At what share of B replaced by C does OsB2 (Pmmn) get a lattice parameter c of 4.1859 Å, within 0.0060 Å? Calculations with PBEsol in VASP answer that. Runs were only possible at 0, 6.25, 12.5 and 25 %, so the answer is limited to those points.

I began at 0 % and got 4.0697 Å.

With the first run at the end of the range already too low, the search could only move one way. Running 12.5 % gave 4.0893 Å.

Since the change was in the right direction but too small, 25 % comes next, with 4.1858 Å.

That matches 4.1859 Å within tolerance, so the search is done.

If you want to check the numbers, every run is in the table below, in the order of the steps above.

\begin{tabular}{lr}
\hline
share replaced (\%) & c (Å) \\
\hline
0 & 4.0697 \\
12.5 & 4.0893 \\
25 & 4.1858 \\
\hline
\end{tabular}